For BaCaTi2O6 (P4mm), the task is to tune the strain along [110] under uniaxial stress until the mean nearest-neighbour distance is 2.024 Å to within 0.002 Å. The calculations were done with PBE in VASP 6.6.1. Runs are limited to -1, 0, +1 and +2 %, and no other settings are available.

The first run, at +2 %, gives 2.055 Å.

The value so far is too high. Since stretching a crystal usually moves its atoms apart, the next setting to try is +1 %, which gave 2.044 Å.

Going by a straight line through the previous two points, the target should be near -0.8 %. At -1 %, the nearest setting on offer, the result is 2.024 Å.

That's within the tolerance, so the search is done.